The task is to find the biaxial strain in the (001) plane at which the density of Ba2NbSnO6 (P4/mmm) reaches 6.333 g/cm³, within 0.010 g/cm³. We answer this with PBE calculations in VASP. Runs can only be done at the following settings: -1.5, -0.75, 0, +0.75 and +1.5 %.

Our starting point is 0 %, with a result of 6.457 g/cm³.
The result so far is too high. Since stretching a crystal usually lowers its density, the next run uses +1.5 %, which gives 6.327 g/cm³.
This is within the tolerance of the target, so the search stops here.
For the record, interpolation between runs gives about +1.431 % for exactly 6.333 g/cm³.